For ZrCu (Cm), we look for the biaxial strain in the (100) plane that brings the mean nearest-neighbour distance to 2.594 Å, allowing a tolerance of 0.003 Å. Each run is a calculation with PET-OMAD-S in UPET. The calculations are limited to a fixed set of settings, namely -2, -1, 0, +1 and +2 %, and no values in between are available.

The first run, at -2 %, gives 2.576 Å. The value so far is too low. Since stretching a crystal usually moves its atoms apart, the next setting should lie on the side this indicates, and so we take 0 %, which gives 2.608 Å. The straight line through the two most recent results crosses the target close to -0.9 %. So we run at -1 %, the nearest setting, and get 2.592 Å. That meets the tolerance, and we can stop after three runs.